Here we search for the biaxial strain in its plane that gives NbWSe2S2 (single layer) a density of states near the Fermi level of 0.73 states/eV per atom, with a tolerance of 0.01 states/eV per atom, by running GFN1-xTB calculations in tblite. Runs are available at -0.75, 0, +0.75 and +1.5 % and at no other settings.

Starting at 0 %, the calculation returns 0.70 states/eV per atom.

We are below the target, so we need a second point to see the trend. At -0.75 % we get 0.67 states/eV per atom.

A straight line through the last two runs reaches the target at about +0.75 %. The nearest available setting is +0.75 %, which gives 0.74 states/eV per atom.

That result is close enough to 0.73 states/eV per atom, and we can stop.